The search looked for a band gap of 2.21 eV, within 0.10 eV, among 13 crystals of space group R3m. Each candidate was calculated in turn in SIESTA 5.4.2 at the BLYP level. The volume per atom of each candidate, known from earlier calculations, was as follows.

| candidate | volume per atom (Å³) |
|---|---|
| ZnPbSeS | 28.234 |
| ZrTiPb2O6 | 14.382 |
| SrHfNi2Sb2 | 23.400 |
| SrZrNi2Sb2 | 23.560 |
| KNbO3 | 13.846 |
| TiAl2Ag | 17.772 |
| Zr4SeS7 | 25.640 |
| Be4CdS5 | 16.945 |
| K2TaNbO6 | 13.638 |
| Al4AsP3 | 22.598 |
| PbTiO3 | 13.560 |
| ScTaPd2Sn2 | 21.968 |
| TiAl2Cu | 16.035 |

In earlier results for crystals of space group R3m, those with a larger volume per atom tended to have a smaller band gap. Candidates were chosen with this in mind. The calculation for SrZrNi2Sb2, the starting candidate, gave 0.00 eV. Too low. The search moved to a smaller volume per atom and chose PbTiO3, at 13.560 Å³, which gave 2.68 eV. Drawing a straight line through the previous two results pointed to a volume per atom of about 15.314 Å³. Among those left, TiAl2Cu (16.035 Å³) was closest. Its result was 0.00 eV. A straight line through the last two results put the target at a volume per atom of about 13.994 Å³. Of the remaining candidates, KNbO3 came nearest, at 13.846 Å³, and it gave 2.27 eV. With this result the crystal sought was found, and no further candidates were calculated.